The question is at which pressure the volume per atom of Cu2O (Pn-3m) reaches 12.42 Å³, within 0.03 Å³. I answered it with rigid-ion Morse calculations in LAMMPS 22 Jul 2025. The setup allows runs at 0, 2, 4 and 6 GPa and at no other settings.

I started at 0 GPa, which gives 12.98 Å³. The value so far is too high. Since pressure lowers the volume per atom, the next run was 4 GPa, which gave 12.57 Å³. The linear estimate from the last two runs is about 5.5 GPa. The closest setting available is 6 GPa, giving 12.40 Å³. This lies within the tolerance of the target, which ends the search.